Using CP2K with PBE, we searched for the pressure that brought the lattice parameter a of NbW2Mo (Pm) to 2.7658 Å, within a tolerance of 0.0010 Å. Only the settings 0, 2, 4 and 6 GPa were available for the calculations.

The search began at 0 GPa, which gave 2.7729 Å. It is known that pressure usually shortens the lattice parameters. As the current value was too high, 2 GPa was tried next and yielded 2.7660 Å. This met the target of 2.7658 Å within the tolerance, completing the search after two runs.